Among 13 films that contain oxygen, one with an electron affinity of 4.76 eV, within 0.10 eV, is wanted. The calculations are done with LDA in CP2K 2026.2, candidate by candidate. Before these calculations, the structures had been relaxed with another method, r2SCAN. The table below collects the band gap of the candidates, taken from earlier calculations.

| candidate | crystal structure | film | band gap (eV) |
|---|---|---|---|
| Al2O3(100) | C2/m | 22.9 Å | 4.36 |
| NaSbO3(11-20) | R-3 | 8.0 Å | 1.80 |
| MgTiO3(0001) | R-3 | 18.5 Å | 3.53 |
| La2ZnNiO6(11-20) | R-3 | 8.2 Å | 0.41 |
| GeO2(001) | rutile | 7.2 Å | 0.45 |
| TiGeO4(100) | P-42_1m | 9.1 Å | 1.88 |
| LaCuSO(100) | P4/nmm | 7.9 Å | 1.66 |
| CaMoO4(001) | I4_1/a | 5.7 Å | 3.54 |
| ZnSnO3(0001) | R-3 | 4.7 Å | 2.46 |
| ScInO3(0001) | R-3 | 19.1 Å | 2.86 |
| La2SO2(10-11) | P-3m1 | 12.4 Å | 2.70 |
| MnSeO3(100) | Pnma | 6.0 Å | 1.05 |
| Ti2N2O(010) | Cc | 10.2 Å | 1.56 |

For films that contain oxygen, a larger band gap has mostly gone together with a smaller electron affinity in earlier results, and this helps us decide which candidate to try. We begin with ScInO3(0001). Its electron affinity comes out as 3.71 eV. The value falls short of the target, so we go to a smaller band gap. For TiGeO4(100) (band gap 1.88 eV), the result is 6.22 eV. From a linear estimate, a band gap of about 2.45 eV should hit the target. Of the remaining crystals, ZnSnO3(0001) is closest at 2.46 eV, and its result is 4.70 eV. With a result this close to 4.76 eV, this crystal is the answer, found after three runs.